Take ScInCdO4 (R3m). Which pressure gives it a mean nearest-neighbour distance of 2.077 Å, to within 0.003 Å? We'll find out by running PBE in VASP. We can't pick any setting we like. We can run at 0, 3, 6 and 12 GPa, and only there.

Start with 0 GPa. It comes out at 2.137 Å. Our value is too high. Because pressure usually brings the atoms closer together, the next step is 3 GPa. It gives 2.120 Å.

The straight line through the last two results reaches the target near 10.6 GPa. So next is 12 GPa, the closest we have. That gives 2.078 Å. That is inside the tolerance. We end the search after three runs.